The task here is to find, among 9 crystals that contain copper, a crystal whose density is 9.8 g/cm³ within 0.3 g/cm³. Each candidate is calculated in turn with PBE in the unnamed plane-wave code.

The known values of the mean atomic mass for all candidates are collected in the table below.

<table>
<tr><th>candidate</th><th>structure</th><th>mean atomic mass (u)</th></tr>
<tr><td>CuCl</td><td>wurtzite</td><td>49.50</td></tr>
<tr><td>Al3Ga2CuO8</td><td>P1</td><td>29.42</td></tr>
<tr><td>CuPdSi3Ge</td><td>R3m</td><td>54.48</td></tr>
<tr><td>GaCuO2</td><td>P6_3/mmc</td><td>41.32</td></tr>
<tr><td>MgCu2SiS4</td><td>Pmn2_1</td><td>38.47</td></tr>
<tr><td>CuAu3Sn4</td><td>P-3m1</td><td>141.16</td></tr>
<tr><td>Co2CuPd</td><td>P4mm</td><td>71.96</td></tr>
<tr><td>Zr5CuPb3</td><td>P6_3/mcm</td><td>126.81</td></tr>
<tr><td>Cu3W4</td><td>Fmm2</td><td>132.29</td></tr>
</table>

Earlier results for crystals that contain copper show that those with a higher mean atomic mass mostly have a higher density. We use this to guide the choice among the candidates.

The search opens with Cu3W4, which gives 15.1 g/cm³. This is too high, so the next candidate should have a lower mean atomic mass. We take CuPdSi3Ge, with a mean atomic mass of 54.48 u, and obtain 5.5 g/cm³. Since the value is too low, we choose Zr5CuPb3, which has a higher mean atomic mass of 126.81 u. The calculation yields 9.5 g/cm³. The result agrees with the target within the tolerance, so the search ends with this crystal.